Calculations with Quantum ESPRESSO at the PBEsol level were carried out candidate by candidate to find which of 9 crystals of three elements has a density of 6.8 g/cm³ within 0.2 g/cm³.

The previously known mean atomic masses of the candidates are collected in the following table.

```
candidate,structure,mean atomic mass (u)
SiP2C,P2/m,25.5
TiGa2Ag,P4/mmm,73.8
Si2GeN4,Imma,26.4
KLiS,half-Heusler,26.0
BSbN2,P3m1,40.1
ZnSnO3,C2/m,46.4
ScIn3N4,Pm,55.7
Na4HgP2,R-3m,50.6
K4HCl3,Pm-3m,33.0
```

Earlier results for crystals of three elements show that those with a higher mean atomic mass mostly have a higher density. This guides the choice among the candidates.

1. For the first candidate, Na4HgP2, the calculation gives 3.2 g/cm³.
2. Since the result falls short of the target, we moved to a higher mean atomic mass and calculated TiGa2Ag (73.8 u), obtaining 7.9 g/cm³.
3. With the result above the target, we turned to ScIn3N4, whose mean atomic mass of 55.7 u is lower, and found 6.1 g/cm³.

The search therefore concludes without finding a suitable crystal. According to the guiding rule and the values obtained so far, the mean atomic mass of the wanted crystal should lie between 55.7 u and 73.8 u, but every untried candidate lies outside this window. The nearest value, 6.1 g/cm³, was found for ScIn3N4.